## Picking, from crystals that contain oxygen, a crystal with a chosen bulk modulus

Among 14 crystals that contain oxygen, we search for one with a bulk modulus of 104.24 GPa within 6.00 GPa, calculating each candidate separately with SevenNet-l3i5 in SevenNet. Here are the candidates together with their volume per atom, taken from earlier calculations.

| candidate | structure | volume per atom (Å³) |
|---|---|---|
| SnSb2O6 | R3 | 15.63 |
| Sc2ZnO4 | R3m | 12.61 |
| Sr3PbO | Pm-3m | 28.45 |
| Sc3AlO6 | R32 | 11.12 |
| KAlRu2O6 | Imm2 | 11.33 |
| Hf2Sn3O10 | R-3m | 11.26 |
| Sr2CaHf3O9 | P4/mmm | 14.07 |
| HfSi2PbO8 | Pmmm | 11.00 |
| LuGa2InO6 | Cm | 12.45 |
| LiBiO3 | R-3c | 12.58 |
| LiAu3O2 | R-3m | 16.27 |
| LiAg2AsO4 | I-42m | 13.93 |
| BSbO4 | I4_1/amd | 9.28 |
| CrW3O12 | P4/mmm | 14.09 |

Among crystals that contain oxygen, earlier results show that the bulk modulus is mostly lower where the volume per atom is larger. This rule guides the search.

A first calculation on Hf2Sn3O10 returns 158.22 GPa. To bring the value down, SnSb2O6 is calculated (volume per atom 15.63 Å³, larger): 39.10 GPa. Drawing a straight line through the last two points suggests a volume per atom of roughly 13.24 Å³. We take Sc2ZnO4, with 12.61 Å³, and obtain 148.85 GPa. The last two results, joined by a straight line, point to a volume per atom of about 13.84 Å³. Nearest among those left is LiAg2AsO4 (13.93 Å³), which yields 63.78 GPa. After four runs, the search stops. Given the results and the guiding rule, the wanted crystal should have a volume per atom between 12.61 Å³ and 13.93 Å³, yet no candidate still untried lies in that range. Of all the crystals computed, LiAg2AsO4 came closest, with 63.78 GPa.